The task is to find the strain along [100] under uniaxial stress for which the volume per atom of Y3Al2GaIn2N8 (Cm) equals 11.718 Å³, allowing 0.020 Å³. Runs are done with PBEsol in the unnamed plane-wave code. Calculations are limited to the settings -2.4, -1.2, 0, +1.2 and +2.4 %.

Began at +1.2 % and got 12.008 Å³. 0 % next, because the value is too high and stretching a crystal usually gives it more volume. Result: 11.907 Å³. The last two runs, joined by a straight line, meet the target at roughly -2.2 %. Using -2.4 %, the nearest available, gives 11.719 Å³. That meets the target of 11.718 Å³ within tolerance. No further runs needed.

The table below gives every run, in the order carried out.

```
strain (%),volume per atom (Å³)
1.2,12.008
0,11.907
-2.4,11.719
```